**Screening of crystals that contain lanthanum for a target mean nearest-neighbour distance**

From 15 crystals that contain lanthanum, a crystal with a mean nearest-neighbour distance of 2.922 Å, within 0.040 Å, was sought. Each candidate was calculated individually with MACE-MPA-0 in MACE 0.3.16. The table below lists the mean atomic mass, known in advance for each candidate.

| candidate | structure | mean atomic mass (u) |
|---|---|---|
| LaSc3B | Pm-3m | 57 |
| LaYNb2O8 | C2 | 45 |
| La3Si2 | P4/mbm | 95 |
| La2AlGaS6 | P4/mmm | 57 |
| LaNbO4 | C2/c | 49 |
| LaGa2 | Imma | 93 |
| La4CuPdO8 | C2/m | 61 |
| NaLaSn2O6 | P4/mmm | 50 |
| La2VZnO6 | P4/mmm | 49 |
| SrLaCuO4 | Cmmm | 51 |
| LaAs | zinc blende | 107 |
| NaLaTi2S6 | Amm2 | 45 |
| La5LuO9 | R3 | 68 |
| La2HgSnO6 | P4/mmm | 69 |
| LaTiS2N | I2_12_12_1 | 53 |

Earlier results for crystals that contain lanthanum showed that those with a higher mean atomic mass mostly had a larger mean nearest-neighbour distance. This guided the choice of candidates.

The first candidate was LaGa2, for which the mean nearest-neighbour distance came out as 2.853 Å. The next candidate, La3Si2, was chosen for its higher mean atomic mass of 95 u, because the previous value was too low. It gave 2.908 Å. This matched the target of 2.922 Å within the tolerance, so this crystal was the one being looked for.